This section reports on a search among 9 crystals that contain germanium for one with a formation energy of -0.193 eV/atom, with a tolerance of 0.040 eV/atom. Each candidate is calculated in turn with PBEsol in VASP. For each candidate, the volume per atom has been determined in earlier calculations. These values are as follows.

| candidate | volume per atom (Å³) |
|---|---|
| NiPtGe (P4/nmm) | 13.42 |
| RbGeCl3 (P2_1/m) | 30.17 |
| Zn3Pt3Ge2 (Pm) | 15.60 |
| Ni7PtSi6Ge2 (Pm) | 12.55 |
| SiGeSn2S8 (Pmmm) | 20.96 |
| Ti2TaVSi6Ge2 (C2) | 13.98 |
| LaTiAlGeO6 (F-43m) | 10.96 |
| TaMoSi2Ge2 (Cm) | 14.61 |
| GeCO4 (Cc) | 11.05 |

Among crystals that contain germanium, earlier results indicate that a larger volume per atom mostly goes with a higher formation energy. The selection of candidates is guided accordingly.

The search started from TaMoSi2Ge2, for which the calculated formation energy is -0.385 eV/atom. Because the result is too low, a candidate with a larger volume per atom followed, namely Zn3Pt3Ge2 with 15.60 Å³. The calculated value is -0.337 eV/atom. As the value is too low, the search moved to a larger volume per atom, taking SiGeSn2S8 (20.96 Å³). The outcome was -0.188 eV/atom. As this agrees with the target of -0.193 eV/atom, the crystal in question is the one sought, found after three runs.